For Si (diamond), we search for the share of Si replaced by Ge that brings the lattice parameter a to 5.61 Å, within 0.01 Å. Each run uses Tersoff in LAMMPS. The available runs use 0, 12.5, 62.5, 87.5 and 100 %, and nothing lies in between.

At 0 %, the first calculation yields 5.43 Å. The search starts at the end of the available range, but the value there is too low. As a result, every remaining candidate lies on one side, and 12.5 % comes next. It yields 5.46 Å. The last step goes the right way but not far enough, so we move on to 62.5 %. It gives 5.57 Å. A linear estimate gives about 81 %. Since 87.5 % is the nearest available setting, we run it and get 5.63 Å. The search ends without a setting that fits. The results for the neighbours 62.5 % and 87.5 % enclose the target of 5.61 Å, but each misses it by more than the tolerance. The best available choice is 87.5 %, which gives 5.63 Å, while a straight line between the two points reaches 5.61 Å at about 79 %.